# Which of the crystals of space group Pm-3m has the wanted volume per atom

The target was a volume per atom of 30.74 Å³, within 0.80 Å³, and the candidates were 15 crystals of space group Pm-3m. I calculated them one at a time with PBE in the unnamed plane-wave code. I already had the mean atomic mass for all candidates:

| candidate | mean atomic mass (u) |
|---|---|
| MnPd2Sb | 97.4 |
| HfTa3C4 | 96.2 |
| Pr3CdC | 109.4 |
| SrEu3O4 | 75.9 |
| Ti3InN4 | 39.3 |
| Mg3ZnO4 | 25.3 |
| Lu3InS4 | 96.0 |
| Pr3AlC | 92.3 |
| SrSn3Te4 | 119.3 |
| La4MgIn3Ag8 | 111.7 |
| Sc3SnB | 52.9 |
| ZnSn3Te4 | 116.5 |
| Ge | 72.6 |
| La4Mg3InAg8 | 100.4 |
| Lu3ZrS4 | 93.0 |

I relied on a trend seen in earlier results for crystals of space group Pm-3m: a higher mean atomic mass mostly came with a larger volume per atom.

1. My first pick was MnPd2Sb, with a result of 17.19 Å³.
2. That was too low, so I took a crystal with a higher mean atomic mass next: SrSn3Te4, with a mean atomic mass of 119.3 u. It gave 34.32 Å³.
3. A linear estimate from the previous two results put the target at a mean atomic mass near 114.7 u. Next was ZnSn3Te4, whose mean atomic mass of 116.5 u was the closest left, and it came out at 30.78 Å³.

The result was within the tolerance, so the search among the crystals ended here after three runs.